## Finding a crystal with a set mean nearest-neighbour distance among crystals of three elements

The task was to find, among 12 crystals of three elements, one whose mean nearest-neighbour distance was 2.564 Å within 0.030 Å. Candidates were calculated one at a time with PBE in VASP 6.6.1. The table gives the mean atomic mass of each candidate, known in advance.

```
candidate,structure,mean atomic mass (u)
Cd2PCl,P3m1,72.8
HfSi5C6,P3m1,32.6
Zn2AlAg,F-43m,66.4
ZrZnSb2,R3m,100.0
FeAl2O4,spinel,24.8
Cd4Se3S,Pmmm,89.8
Ti4TaC5,R-3m,43.2
SiGe2Pb,P-4m2,95.1
AlCo2Cu,P-6m2,52.1
Cr2SiP,P-6m2,40.8
Cu2SnTe3,Cc,104.8
CaTaO3,I4/mcm,53.8
```

Earlier results for crystals of three elements showed that those with a higher mean atomic mass mostly had a larger mean nearest-neighbour distance, and this guided the choice.

For the first candidate, FeAl2O4, the mean nearest-neighbour distance came out as 1.944 Å.

To bring the value up, we picked Cd2PCl, with a higher mean atomic mass of 72.8 u, and obtained 2.567 Å.

That matched the target of 2.564 Å, so the search stopped after two runs.